**Effective hole mass among crystals that contain indium**

In this part we want to find which of 8 crystals that contain indium has an effective hole mass of 1.776 mₑ, within 0.060 mₑ. The effective hole mass is calculated for one candidate at a time with PBE in FLEUR. The table below lists the minimum direct gap of each candidate, taken from earlier calculations.

```
candidate,structure,minimum direct gap (eV)
AlInO3,R-3c,2.0
ScAl2InN4,P3m1,1.6
ScInCu2O4,P-3m1,1.0
Sc3InN4,R-3m,1.7
Y4Sc2GaInN8,Pm,0.8
YSc2InN4,P4mm,0.4
GaInN2,Cm,0.4
Sc2GaInO6,R3,3.1
```

For crystals that contain indium, a larger minimum direct gap usually goes along with a larger effective hole mass, based on earlier results. This helped us choose the next candidate.

1. First we calculated Sc3InN4: 0.412 mₑ.
2. This is lower than we want, so we went to Sc2GaInO6, whose minimum direct gap of 3.1 eV is larger. We get 1.809 mₑ.

That is close enough, so this is the one.